Fermi velocity of Y2C (R-3m) as a function of strain along [0001] under uniaxial stress

At which strain along [0001] under uniaxial stress does the Fermi velocity of Y2C (R-3m) reach 2.297 ×10⁵ m/s, within 0.020 ×10⁵ m/s? Calculations with PBEsol in the unnamed plane-wave code answer this. Calculations can be done for -3, -1.5, 0, +1.5 and +3 % and for no other setting.

The search begins with a run at -3 %, which gives 2.137 ×10⁵ m/s. The first run at an extreme setting gave a value that was too low. This leaves settings on one side only. We therefore try -1.5 %. The result is 2.210 ×10⁵ m/s.

A linear estimate from the last two runs points to about +0.3 %. We run at 0 %, the closest setting available. The result is 2.285 ×10⁵ m/s. This is close enough to the target of 2.297 ×10⁵ m/s. The search is complete.